Which of the crystals of space group I-4m2 has the required maximum zone-centre phonon frequency without LO shift

Which of 8 crystals of space group I-4m2 has a maximum zone-centre phonon frequency without LO shift of 357.4 cm⁻¹, within 20.0 cm⁻¹? To answer this, we calculate the maximum zone-centre phonon frequency without LO shift of one candidate after another with PBE in VASP.

Earlier calculations provide the mean nearest-neighbour distance for every candidate. These values are collected below.

| candidate | mean nearest-neighbour distance (Å) |
|---|---|
| Li2LuInO4 | 2.1925 |
| In3As2N | 2.4680 |
| ZrHfGe2O8 | 1.8426 |
| Mg2HgTe2Se | 2.7317 |
| YNbSi2O8 | 1.7324 |
| NiPtSi | 2.4010 |
| In5Sb3As2 | 2.7744 |
| Al3Ga2P5 | 2.3822 |

Among crystals of space group I-4m2, a larger mean nearest-neighbour distance has mostly gone together with a lower maximum zone-centre phonon frequency without LO shift in earlier results. We use this tendency to choose among the candidates.

For ZrHfGe2O8, the first candidate, the maximum zone-centre phonon frequency without LO shift is found to be 861.1 cm⁻¹. The result exceeds the target. We therefore turn to In3As2N, whose mean nearest-neighbour distance is larger at 2.4680 Å, and obtain 366.7 cm⁻¹. This meets the requirement, and the search is complete after two runs.